Density of NbNO (I4_1md) as a function of pressure

For NbNO (I4_1md), the pressure is sought at which the density equals 5.280 g/cm³ to within 0.020 g/cm³. Each run uses PBE in SIESTA. The available settings are limited to 0, 4, 8 and 16 GPa.

A first calculation at 0 GPa gives 5.044 g/cm³. Given that pressure raises the density and that the present value is too low, the next run uses 4 GPa. Its result is 5.168 g/cm³. Drawing a straight line through the last two results gives about 7.6 GPa for the target. We use 8 GPa, the nearest available setting, and obtain 5.281 g/cm³. The target value 5.280 g/cm³ is reached within the tolerance, which ends the search.